### The density of crystals that contain tantalum: a targeted search

Which of 11 crystals that contain tantalum has a density of 12.048 g/cm³, within 0.400 g/cm³? The density was calculated for one candidate at a time with BEEF-vdW in VASP.

The known mean atomic masses of the candidates are as follows.

```
candidate  structure  mean atomic mass (u)
Ca2ScTaO6      Fm-3m                    40
TaWSi4        P4/nmm                    80
Lu2TaN3O        Immm                    84
TaCu2         P6/mmm                   103
ScTaPb2O6      Fm-3m                    74
KTaO3            R-3                    54
TaRh          P4/mmm                   142
HfTa3Si2        Fmm2                   130
Y2TaN3O         Immm                    60
ZrTa4           I4/m                   163
Ta4Nb           I4/m                   163
```

Within crystals that contain tantalum, the mean atomic mass and the density have mostly risen together in earlier results, those with a higher mean atomic mass having a higher density. The next candidate is chosen accordingly.

For Ta4Nb, the first candidate, the calculated density is 14.786 g/cm³. To lower the result, a candidate with a lower mean atomic mass is needed. TaRh, at 142 u, gives 14.686 g/cm³. As the result exceeds the target, the search moves to a lower mean atomic mass. The next candidate, TaCu2 (103 u), yields 12.084 g/cm³. The result falls within the tolerance, so this crystal is the one that was looked for, and the search ends after three runs.